The question is which biaxial strain in the (111) plane brings the mean nearest-neighbour distance of InP (zinc blende) to 2.526 Å, within 0.001 Å. Each run uses PET-OMAD-S in UPET. Available settings for runs: -1.5, -0.75, 0, +0.75 and +1.5 %, and none in between.

At 0 %, the result is 2.546 Å.

The current value is too high. As stretching a crystal usually moves its atoms apart, the search steps to -1.5 % and obtains 2.525 Å.

That is close enough to 2.526 Å, within tolerance, so no further run is made.

Interpolation between the runs gives about -1.429 % for exactly 2.526 Å.